Finding the biaxial strain in the (001) plane at which GaIn2Sb3 (I-4m2) reaches the wanted volume per atom

The task is to find the biaxial strain in the (001) plane giving GaIn2Sb3 (I-4m2) a volume per atom of 35.2 Å³, to within 0.1 Å³. Runs are done with PET-OMat-S in UPET. The available settings are limited to 0, +1, +2 and +3 %.

The first result, at +1 %, is 34.6 Å³. The value so far is too low. Since stretching a crystal usually gives it more volume, the next run used +3 %, which gave 35.2 Å³. This is close enough to the target, and the search ends after two runs.